At what strain along [001] under uniaxial stress does Al3InN4 (Cm) have a uniaxial stress of 1.27 GPa, within 0.30 GPa? PBEsol runs in VASP are used to find out. The available settings are -1, -0.5, +0.5 and +1 %, and nothing in between can be run.

The first run, at +1 %, gives 2.52 GPa. Because more stretching needs more tensile stress, a value that is too high calls for a move toward -0.5 %. There the result is -1.26 GPa.

Drawing a straight line through the last two results puts the target at about +0.50 %. The run at +0.5 %, the nearest setting, gives 1.26 GPa. That is within the tolerance of the target, so the search ends.